This search aims to identify, among 12 crystals of three elements, one whose minimum direct gap equals 4.59 eV within 0.10 eV. The minimum direct gap of each candidate is computed individually with LAK in VASP. All calculations used structures that had previously been relaxed with PBEsol. The following table lists the candidates with their previously known mean atomic mass.

| candidate | mean atomic mass (u) |
|---|---|
| Ag5Cl4F (I4/mmm) | 70.0 |
| ZnCdO2 (P4/mmm) | 52.4 |
| GaB2Sb3 (Cc) | 76.1 |
| LuH3O3 (P6_3) | 32.3 |
| Si3Pb3N8 (R3) | 58.4 |
| ZrZnO3 (R3c) | 40.9 |
| GaIn3P4 (R3m) | 67.3 |
| Al2InN3 (C2/m) | 35.1 |
| Mg3CdF8 (C2/m) | 28.1 |
| Ba3Zr2O7 (I4/mmm) | 58.9 |
| SrZrO3 (Imma) | 45.4 |
| Sn2OF5 (C2/m) | 43.6 |

The choice of the next candidate is guided by earlier results for crystals of three elements, in which a higher mean atomic mass is mostly accompanied by a smaller minimum direct gap.

The first crystal taken up is Al2InN3, and its minimum direct gap is found to be 3.60 eV. To bring the result up, a candidate with a lower mean atomic mass is needed. The next calculation is for Mg3CdF8, with a mean atomic mass of 28.1 u, and gives 6.12 eV. A straight line through the last two results puts the target at a mean atomic mass of about 32.4 u. Of the remaining candidates, LuH3O3 comes closest (32.3 u), and it gives 4.56 eV. The crystal thus meets the target of 4.59 eV, and the search concludes.